For InCuSn2O6 (R3), the uniaxial stress depends on the strain along [11-20] under uniaxial stress. We look for the setting that gives −1.735 GPa, within 0.300 GPa, using MACE-MPA-0 in MACE. Only a fixed set of settings can be run: -2, -1, +1 and +2 %.

At −2 %, the starting point, the value comes out as −3.254 GPa. Here the result is too low. Since more stretching needs more tensile stress, we can tell where to look rather than guess. The next run uses +1 %, and it yields 1.647 GPa.

A linear estimate from the last two runs puts the target at about −1.1 %. The closest setting we can use is −1 %, and it gives −1.639 GPa. This meets the target of −1.735 GPa within the tolerance. The search took three runs.

For reference, all of these runs are collected in the table that follows. They appear in the order in which they were carried out.

| strain (%) | uniaxial stress (GPa) |
|---|---|
| −2 | −3.254 |
| 1 | 1.647 |
| −1 | −1.639 |